To identify a crystal with a band gap of 0.946 eV (tolerance 0.200 eV) among 11 crystals of three elements, G0W0@PBEsol calculations were run in VASP for one candidate at a time. Before the properties were calculated, each structure had been relaxed at the PBEsol level.

The search was guided by the known mean atomic mass of each candidate, given in the table below.

```
candidate     structure  mean atomic mass (u)
LiScO2         I4_1/amd                  21.0
Ga3AlN4           P-43m                  36.5
ScGaO3              R3m                  32.5
ScNiBi     half-Heusler                 104.2
CaMg2Sb2          P-3m1                  66.4
ZrHfO4            P-4m2                  55.6
Cu7AgO4            C2/m                  51.4
KNbS2          P6_3/mmc                  49.0
Zn3CdO4            P3m1                  46.6
NaSrP             P-62m                  47.2
NbGaO4            P-4m2                  37.8
```

Candidates were selected using the trend found earlier for crystals of three elements: a higher mean atomic mass mostly came with a smaller band gap.

1. The initial candidate, KNbS2, gave a band gap of 1.239 eV.
2. The value was above the target. A crystal with a higher mean atomic mass, Cu7AgO4 at 51.4 u, was calculated next and yielded 1.052 eV.

This crystal was therefore the one sought, and the search ended.